Our aim was to identify, among 13 crystals of space group R3, a crystal with a minimum optical phonon frequency of 232.6 cm⁻¹ to within 3.0 cm⁻¹. Each candidate's minimum optical phonon frequency was calculated in turn with MACE-MPA-0+D3(BJ) in MACE.

We started from the known mean atomic mass of all candidates, given in the table below.

```json
[
  {"candidate": "RbLiNb2O6", "mean atomic mass (u)": 37},
  {"candidate": "Cd2GeSnO6", "mean atomic mass (u)": 51},
  {"candidate": "Lu3GaO6", "mean atomic mass (u)": 69},
  {"candidate": "TiZn2GeO6", "mean atomic mass (u)": 35},
  {"candidate": "YAl3O6", "mean atomic mass (u)": 27},
  {"candidate": "Zr3Si3N8", "mean atomic mass (u)": 34},
  {"candidate": "Sc2AlInO6", "mean atomic mass (u)": 33},
  {"candidate": "ScAl2InO6", "mean atomic mass (u)": 31},
  {"candidate": "Al3InO6", "mean atomic mass (u)": 29},
  {"candidate": "Li2HfTeO6", "mean atomic mass (u)": 42},
  {"candidate": "ScGa5N6", "mean atomic mass (u)": 40},
  {"candidate": "ScAl3O6", "mean atomic mass (u)": 22},
  {"candidate": "AlFeBi2O6", "mean atomic mass (u)": 60}
]
```

Earlier results for crystals of space group R3 show that those with a higher mean atomic mass mostly have a lower minimum optical phonon frequency, and this was used to guide the choice of candidates.

A first calculation, for Lu3GaO6, yielded a minimum optical phonon frequency of 116.6 cm⁻¹. This is too low, so we turned next to a crystal with a lower mean atomic mass, namely Zr3Si3N8, whose mean atomic mass is 34 u. It gave 123.3 cm⁻¹. As that fell short of the target, YAl3O6 followed, a crystal with a lower mean atomic mass (27 u), and it gave 162.0 cm⁻¹. Since the value lay below the target, the next candidate was ScAl3O6, which has a lower mean atomic mass of 22 u, and its calculation returned 231.0 cm⁻¹. This is the crystal that was sought, so the search ended here after four runs.